The search covers 14 crystals that contain tellurium. Its aim is a band gap of 0.85 eV, within 0.10 eV. Each step is one calculation with mBJ in VASP. Before these calculations, all structures were relaxed with r2SCAN.

The candidates and their known mean atomic masses are listed below.

```
candidate      structure  mean atomic mass (u)
Zn4TeSe2S           Amm2                  72.4
AlGaTeSeS             Cc                  67.1
Ge2TeS            P4/mmm                  76.2
Ge2SnTe2Se            Cm                  99.7
Zn6Te5S             P31m                  88.5
CdHgTeSe             R3m                 129.9
TiTeH2O6             R-3                  27.3
Hg4Te2SeS           Pmm2                 146.1
Cd5Hg3Te6SeS          P1                 127.5
MgSn2PbTe4          P2/m                 122.4
LiInTe2            I-42d                  94.2
MgHgTeSe             R3m                 107.9
ZnCu2GeTe2Se2         P1                  84.8
GaAgTe2            I-42d                 108.2
```

For crystals that contain tellurium, the mean atomic mass and the band gap tend to move in opposite directions. A higher mean atomic mass usually means a smaller band gap. The search uses this pattern.

Candidate one is Zn6Te5S. The calculated value is 2.24 eV. The value is too high. The search moves to a higher mean atomic mass. For Cd5Hg3Te6SeS, with 127.5 u, the result is 0.91 eV. The crystal matches the target within the tolerance. No further candidates are needed.